Which pressure yields the wanted density in SnSiO4 (Cmmm)

The goal is the pressure at which SnSiO4 (Cmmm) has a density of 5.82 g/cm³, to within 0.01 g/cm³. Each run uses PBE in the unnamed code. Runs are possible only at 0, 2, 4 and 8 GPa.

We start at 0 GPa and get 5.72 g/cm³. Current value: too low. Because pressure raises the density, we move to 4 GPa. Result: 5.82 g/cm³. That is within the tolerance, so no further run is needed. Total: two runs.